### A search among crystals of space group I-42m for a specified minimum direct gap

The aim is to find, among 9 crystals of space group I-42m, a crystal whose minimum direct gap is 2.53 eV to within 0.07 eV. Candidates are calculated one after another using r2SCAN+D3(BJ) in GPAW.

For each candidate, the volume per atom has already been calculated. These values are as follows.

| candidate | volume per atom (Å³) |
|---|---|
| ZnBe3O4 | 7.94 |
| Si3GeS8 | 21.07 |
| AlCd2AgSe4 | 26.26 |
| Al4SbAs3 | 24.11 |
| ZnGa2S4 | 20.45 |
| LiAlCd2Se4 | 25.51 |
| Al4As3P | 22.04 |
| AlCd2AuSe4 | 26.09 |
| CdCu2SiTe4 | 27.40 |

Earlier results for crystals of space group I-42m show that those with a larger volume per atom mostly have a smaller minimum direct gap. This relation guides the choice of the next candidate. Al4SbAs3 is calculated first. Its minimum direct gap is 1.51 eV. Being too low, the last result points to a smaller volume per atom. ZnGa2S4, with 20.45 Å³, is calculated next and gives 2.52 eV. With this result inside the tolerance, the crystal is identified and the search stops.